To identify which of 9 crystals with the rock-salt structure reaches a band gap of 2.60 eV within 0.20 eV, the band gap is calculated candidate by candidate with PBE0 as implemented in PySCF. The calculations were carried out on structures that had already been relaxed with PBE.

For all candidates the mean atomic mass is available beforehand, as given below.

```
candidate  mean atomic mass (u)
RbF                       52.23
AgBr                      93.89
RbBr                      82.69
PbS                      119.63
AgCl                      71.66
NaCl                      29.22
CsBr                     106.41
KBr                       59.50
CdS                       72.23
```

Earlier results indicate that, within crystals with the rock-salt structure, the band gap mostly falls as the mean atomic mass rises: those with a higher mean atomic mass have a smaller band gap. The search was directed on this basis. The first candidate is NaCl, for which a band gap of 7.08 eV is obtained. The value is too high, and CdS, having a higher mean atomic mass of 72.23 u, is therefore examined. It gives 1.60 eV. A straight line through the last two results places the target at a mean atomic mass of about 64.38 u. Of the remaining candidates, KBr comes nearest (59.50 u) and gives 6.28 eV. From a straight line through the last two points, the target is expected near a mean atomic mass of 69.51 u. Among those remaining, AgCl (71.66 u) is nearest, and its calculation gives 2.58 eV. The target of 2.60 eV is reached within the tolerance, and the search was completed after four runs with this crystal.